## Crystal selection by Debye temperature among crystals of space group R-3m that contain hafnium

The question is which of 14 crystals of space group R-3m that contain hafnium has a Debye temperature equal to 172.12 K to within 10.00 K. Candidates are calculated one after another with PET-OMAD-S, using UPET. The candidates and their volume per atom, as obtained in earlier calculations:

\begin{tabular}{lr}
\hline
candidate & volume per atom (Å³) \\
\hline
Hf5Al2C3 & 15.5 \\
Zr2Hf3N5 & 11.5 \\
ZrHfN2 & 11.6 \\
Zr3Hf2N5 & 11.6 \\
Mg2HfB6 & 9.6 \\
Lu2HfB6 & 10.3 \\
ZrHf & 21.9 \\
Hf2AsC & 15.5 \\
Hf2AlC & 16.3 \\
Hf5C2N3 & 11.7 \\
Zr3Hf4N7 & 11.6 \\
ZrHf4N5 & 11.5 \\
Hf5CN4 & 11.5 \\
LaHfN2 & 14.1 \\
\hline
\end{tabular}

Earlier results for crystals of space group R-3m that contain hafnium show that those with a larger volume per atom mostly have a lower Debye temperature. This guides the choice of candidates.

Run 1, Hf5Al2C3: 399.87 K. Above target. Selecting a larger volume per atom: ZrHf, volume per atom 21.9 Å³, result 167.16 K. The result agrees with the target of 172.12 K within the tolerance. This crystal is therefore the one sought, found after two runs.